I had 11 crystals of space group P6_3/mmc and wanted one with a density of 12.217 g/cm³, give or take 0.300 g/cm³. Using PBE in Quantum ESPRESSO, I calculated the density for one candidate after another.

I started from the known mean atomic mass of each candidate:

| candidate | mean atomic mass (u) |
|---|---|
| KHgSb | 120.48 |
| ScAu3 | 158.97 |
| Hf4AlC3 | 97.12 |
| Cs2O | 93.94 |
| Pd2Pb | 140.01 |
| GaNi2 | 62.37 |
| AlAuS2 | 72.02 |
| Ba3SrNb2O9 | 55.29 |
| WN2 | 70.62 |
| LiNbS2 | 40.99 |
| LiAlC | 15.31 |

To pick the next candidate, I leaned on a pattern seen in earlier results for crystals of space group P6_3/mmc: where the mean atomic mass is higher, the density is mostly higher as well.

1. I began with GaNi2 and got 8.683 g/cm³.
2. Since the value is too low, I chose Hf4AlC3, with a mean atomic mass of 97.12 u, which is higher. The result is 10.953 g/cm³.
3. The linear estimate from the last two results is a mean atomic mass of about 116.47 u. KHgSb, with 120.48 u, is nearest among those left and gives 5.556 g/cm³.
4. That step with KHgSb took me further from the target, which shows that the mean atomic mass is not everything. The search goes on. Falling short of the target, I turned to a crystal with a higher mean atomic mass, ScAu3 at 158.97 u. It gives 14.314 g/cm³.
5. By a straight line through the last two points, the target should lie at a mean atomic mass near 149.75 u. I chose Pd2Pb (140.01 u) and got 12.008 g/cm³.

So this is the crystal the search was meant to find.